Among 12 crystals of space group I4_1/amd, we seek one with a density of 3.6 g/cm³, allowing a deviation of 0.2 g/cm³. Each candidate is calculated separately with r2SCAN, using VASP. Each candidate's mean atomic mass was already known, and these values are collected below.

| candidate | mean atomic mass (u) |
|---|---|
| As2Te | 92 |
| Mo | 96 |
| C | 12 |
| Rb | 85 |
| TiO2 | 27 |
| As2S | 61 |
| Se | 79 |
| As2Se | 76 |
| Ga | 70 |
| Fe | 56 |
| Cd | 112 |
| W | 184 |

Earlier results for crystals of space group I4_1/amd show that those with a higher mean atomic mass mostly have a higher density, and this guided the choice of candidates.

The search begins with Cd, and the calculation gives 7.6 g/cm³. Since the value lies above the target, the search moves to a lower mean atomic mass and takes Ga (70 u), which yields 6.2 g/cm³. That result is too high, so the next candidate is a crystal with a lower mean atomic mass: Fe, whose mean atomic mass is 56 u. It gives 7.1 g/cm³. Contrary to the rule of thumb, Fe took the value further from the target. The mean atomic mass evidently does not decide the outcome by itself, and the search goes on. To bring the value down, the search turns to C, which has a lower mean atomic mass of 12 u. Its result is 3.6 g/cm³. With this the search ended, since this crystal meets the target of 3.6 g/cm³, after four runs in total.